## Band gap among crystals that contain oxygen

We calculate the band gap of 13 crystals that contain oxygen one after the other with PBE+D3(BJ) in Quantum ESPRESSO 7.5, until a value lies within 0.2 eV of 5.1 eV. The candidates and their mean nearest-neighbour distances, as obtained in earlier calculations, are as follows.

```
candidate     structure  mean nearest-neighbour distance (Å)
Al2SnPbO6         P-3m1                               1.9426
BiIO             P4/nmm                               2.6947
CaO2             I4/mmm                               1.8199
Al2O3               R-3                               1.8551
AlGaAg2Se2O2         Pm                               2.3197
GaInO2             P4mm                               2.0550
AgPO2              P4mm                               1.9469
RbClO3              R3m                               1.8221
CdGeI2O2           Pmm2                               2.2990
RbNaBr2O8           R3m                               1.8405
Sr2CuI2O2        I4/mmm                               2.5591
SiO2              Fd-3m                               1.6125
Mg2SO            P4/mmm                               2.3717
```

For crystals that contain oxygen, earlier results indicate that the band gap is mostly smaller where the mean nearest-neighbour distance is larger. The choice of candidates follows this trend. The first candidate is Sr2CuI2O2, with a band gap of 0.0 eV. Since the value is below the target, the next candidate has a smaller mean nearest-neighbour distance: RbClO3 at 1.8221 Å, giving 5.1 eV. This value matches the target of 5.1 eV within the tolerance, so the search ends with this crystal.